At which pressure does the minimum direct gap of Ba3ZnP2O (P4/mmm) reach 1.21 eV, within 0.02 eV? Calculations with G0W0@r2SCAN in VASP 6.6.1 answer this. We use crystal structures that HSE06 relaxed beforehand. The available runs use 0, 1.5, 3 and 4.5 GPa, and nothing lies in between.

At 0 GPa, the first calculation yields 1.43 eV.
The search starts at the end of the available range, but the value there is too high. As a result, every remaining candidate lies on one side, and 3 GPa comes next. It yields 1.21 eV.
This meets the target of 1.21 eV within the tolerance, after two runs in total.